This search looked for the strain along [001] under uniaxial stress that gave ZrGeTe4 (Cmc2_1) a volume per atom of 29.17 Å³, within 0.02 Å³. The volume per atom was calculated with PET-MAD-S 1.6+D3(BJ), using UPET. For this question, the available settings were -3.6, -2.4, -1.2 and 0 %, and each run used one of these values.

The first setting tried was -1.2 %, and the result was 29.41 Å³.

At this point the value was too high. From physics, stretching a crystal usually gives it more volume. Following this, -3.6 % was run next and gave 29.16 Å³. With 29.16 Å³ at -3.6 %, the target was met after two runs.